# Searching crystals of three elements for a target minimum direct gap

Among 9 crystals of three elements, the one with a minimum direct gap of 4.520 eV, within 0.100 eV, is sought. The minimum direct gap is calculated for one candidate at a time, with mBJ in VASP 6.6.1. The crystal structures were relaxed beforehand with r2SCAN. This is a different method. The mean atomic mass is already known for each candidate. It is listed below.

| candidate | mean atomic mass (u) |
|---|---|
| Zn3Te2S (Cmc2_1) | 81 |
| ZrGeO3 (P4mm) | 42 |
| Hf3SnO8 (C2/m) | 65 |
| TlAgS (Pnma) | 115 |
| BSbO4 (P3_121) | 33 |
| Sr2ZnP2 (I4/mmm) | 61 |
| Al5Ga3As8 (P1) | 59 |
| AgPN2 (I-42d) | 42 |
| BaSnF6 (R-3) | 46 |

Among crystals of three elements, a higher mean atomic mass has mostly been found together with a smaller minimum direct gap. The choice of candidates is guided by this.

The first choice is ZrGeO3, with a result of 3.186 eV. The result is too low. A lower mean atomic mass is therefore sought. BSbO4 is chosen (33 u), and it gives 4.553 eV. This crystal meets the requirement. The search is finished after two runs.